The question here is at which biaxial strain in the (0001) plane the volume per atom of PdSb (NiAs type) comes within 0.03 Å³ of 21.01 Å³. I answered it with PBE+rVV10L calculations in VASP. Only the settings 0, +1, +2 and +3 % are open to calculation here.

The first run, at 0 %, gives 20.80 Å³. So far the value is too low. Since stretching a crystal usually gives it more volume, I moved to +2 %, which gives 21.22 Å³. A straight line through the two latest runs points to about +1.0 %. The nearest available setting is +1 %, where I obtained 21.01 Å³. This is within the tolerance, so I ended the search here.